# Finding the pressure that gives SrSe (rock salt) a target minimum direct gap

At what pressure does SrSe (rock salt) reach a minimum direct gap of 2.532 eV, to within 0.020 eV? To find out, we run PBEsol calculations in Quantum ESPRESSO 7.5 at several settings. Only the following settings are available for runs: 0, 2, 4 and 8 GPa.

Our first setting is 0 GPa, which gives 2.629 eV. With the first run at the end of the range already too high, every remaining candidate lies on one side. The workflow picks 2 GPa and obtains 2.538 eV. That is close enough to 2.532 eV, and the search ends after two runs.